The lattice parameter a of Si5Ge4Sn3C4 (P3m1) is to be brought to 3.5903 Å, within 0.0060 Å, by choosing the pressure. The calculations use GPAW with PBEsol. Calculations can be done at 0, 2.5, 5, 7.5 and 10 GPa and at no other setting.

Starting at 0 GPa, the result is 3.6294 Å. It is known that pressure usually shortens the lattice parameters. With the current value too high, the search continues at 2.5 GPa, which yields 3.5884 Å.

This is within the tolerance, and the search ends. Interpolation between the runs places an exact value of 3.5903 Å at about 2.38 GPa.